**Adjustment of biaxial strain in the (10-10) plane to obtain a given volume per atom in MnS (NiAs type)**

Calculations with LDA in CP2K 2026.2 are used to identify the biaxial strain in the (10-10) plane that brings the volume per atom of MnS (NiAs type) to 13.14 Å³, within 0.03 Å³. Calculations can be performed only at the following settings: -1, -0.5, 0, +0.5 and +1 %.

An initial calculation at -1 % yields 12.99 Å³. The result so far is too low. The relation that stretching a crystal usually gives it more volume determines the side on which the search continues, and the calculation at -0.5 % yields 13.12 Å³. The value falls within the accepted tolerance, which brings the search to an end after two runs.